The search covers 9 crystals that contain indium. Transverse speed of sound is calculated successively with PET-MAD-S 1.6+D3(BJ) in UPET until a value within 0.08 km/s of 2.06 km/s is found. The mean nearest-neighbour distance of each candidate is known from earlier calculations:

| candidate | structure | mean nearest-neighbour distance (Å) |
|---|---|---|
| InN | wurtzite | 2.153 |
| AlGaInSb3 | P3m1 | 2.676 |
| Al3GaIn2N6 | P31m | 1.932 |
| In2Cu2SeS3 | C2 | 2.350 |
| In4SbP3 | Amm2 | 2.577 |
| GaIn4N5 | R3m | 2.086 |
| In3AsP2 | Cm | 2.558 |
| YSc2InN4 | R-3m | 2.286 |
| InSb | wurtzite | 2.815 |

Earlier results for crystals that contain indium show that those with a larger mean nearest-neighbour distance mostly have a lower transverse speed of sound. This guides the choice of candidates.

The search starts with GaIn4N5, which gives 2.91 km/s. The value is too high. In2Cu2SeS3, whose mean nearest-neighbour distance is larger at 2.350 Å, is calculated next and gives 2.11 km/s. Search complete: this crystal meets 2.06 km/s.